Our question concerns HfTiN2 (P4/mmm): for which biaxial strain in the (100) plane is its Fermi velocity equal to 7.44 ×10⁵ m/s, within a tolerance of 0.02 ×10⁵ m/s? We answer it by calculation, using SIESTA with revPBE. It should be mentioned that the crystal structures were taken from an earlier relaxation with PBEsol. In the present case, a calculation can be run at -1, -0.5, 0, +0.5 and +1 % only.

To begin with, we try +0.5 %, and the result is 7.53 ×10⁵ m/s.
So far the result is too high. To find out which direction lowers it, we try -0.5 % and obtain 7.69 ×10⁵ m/s.
A linear estimate from the last two runs places the target near +1.06 %. The closest setting we can use is +1 %, and there the result is 7.43 ×10⁵ m/s.
This is within the tolerance of the target, so the search ends here after three runs.